We want to find the biaxial strain in the (001) plane at which ZrHf3O8 (C2/m) has a minimum direct gap of 3.707 eV, to within 0.004 eV. The calculations use PBE in CP2K 2026.2. In this set of calculations, runs are possible at -3, -2, -1 and 0 % and nowhere in between.

The first run, at 0 %, gives 3.647 eV.
We started at the edge of the range and landed too low. From here the search can only go one way, so we try -2 %. This gives 3.705 eV.
This is within the tolerance, and no further runs are needed.